Screening films that contain germanium for a chosen ionisation energy

Which of 11 films that contain germanium has an ionisation energy of 4.3 eV, within 0.1 eV? We calculate the ionisation energy one candidate at a time with RPBE in SIESTA 5.4.2. Before the calculations, the structures were relaxed with PBEsol.

We already have the band gap of every candidate from earlier calculations. The table shows them.

<table>
<tr><th>candidate</th><th>crystal structure</th><th>film</th><th>band gap (eV)</th></tr>
<tr><td>K2GeF6(10-10)</td><td>P-3m1</td><td>14.6 Å</td><td>6.17</td></tr>
<tr><td>TiGeO4(100)</td><td>Cmmm</td><td>12.8 Å</td><td>1.59</td></tr>
<tr><td>GeSn2N4(010)</td><td>P2_1/m</td><td>6.6 Å</td><td>0.46</td></tr>
<tr><td>GeSnO4(001)</td><td>P2_1/c</td><td>7.4 Å</td><td>0.93</td></tr>
<tr><td>Si2GeC(010)</td><td>Cm</td><td>6.8 Å</td><td>0.33</td></tr>
<tr><td>ZnGeN2(010)</td><td>P2_1/c</td><td>15.9 Å</td><td>1.70</td></tr>
<tr><td>GeTe(11-20)</td><td>R3m</td><td>12.5 Å</td><td>0.63</td></tr>
<tr><td>Si2Ge3Sn(100)</td><td>I-4m2</td><td>4.0 Å, H-capped</td><td>1.58</td></tr>
<tr><td>Si3Ge2(100)</td><td>C2/m</td><td>9.8 Å, H-capped</td><td>1.12</td></tr>
<tr><td>GeSn(0001)</td><td>R-3m</td><td>14.1 Å, H-capped</td><td>0.21</td></tr>
<tr><td>MgGeN2(11-20)</td><td>P3m1</td><td>4.8 Å</td><td>0.91</td></tr>
</table>

In films that contain germanium, a higher ionisation energy mostly goes with a larger band gap, according to earlier results. This guides the search.

The first candidate is Si2GeC(010). Its ionisation energy comes out as 4.8 eV. The value is above the target. We move to a smaller band gap and try GeSn(0001) (0.21 eV), which gives 4.4 eV. That matches 4.3 eV. The search ends after two runs.